Here we're looking for the pressure that gives Na4IrRuO6 (C2) a lattice parameter c of 5.5609 Å, within 0.0070 Å. The calculations are done with vdW-DF-cx in SIESTA. Keep in mind that the choices are 0, 2, 4 and 6 GPa. We can't do a run at any other setting.

At 0 GPa, the result is 5.6073 Å.

We know that pressure usually shortens the lattice parameters. With the current value too high, the sensible next step is 2 GPa, and that gives 5.5585 Å.

This result meets the target within the tolerance, and with two runs made, we're finished.